For Zr3Hf2O10 (I4/mmm), the biaxial strain in the (001) plane is sought at which the density equals 8.110 g/cm³, within 0.010 g/cm³. Calculations with PBE, carried out in VASP, provide the answer. It should be understood that results can be obtained solely at -1.5, -1, -0.5 and 0 %.

Starting at 0 %, one obtains 7.919 g/cm³. At this stage the result is too low. It is known that stretching a crystal usually lowers its density, and the search therefore moves to -1 %, where the value is 8.050 g/cm³.

A linear estimate from the last two results places the target near -1.46 %. The run is therefore made at -1.5 %, the closest setting available, and yields 8.117 g/cm³. This result agrees with the target of 8.110 g/cm³ within the tolerance, and the search ends after three runs.